This section determines the biaxial strain in the (0001) plane required for BaTiO3 (R3m) to reach a band gap of 2.51 eV within 0.02 eV. All runs were performed in Quantum ESPRESSO at the PBEsol level. No settings other than -3, -1.5, 0, +1.5 and +3 % are accessible in the calculations.

At 0 %, the first calculation yielded 2.32 eV. A value below the target was obtained, and one run alone gives no direction, so +3 % was tried next, with the result 2.51 eV. The target of 2.51 eV is thereby met within the tolerance, and the search was stopped.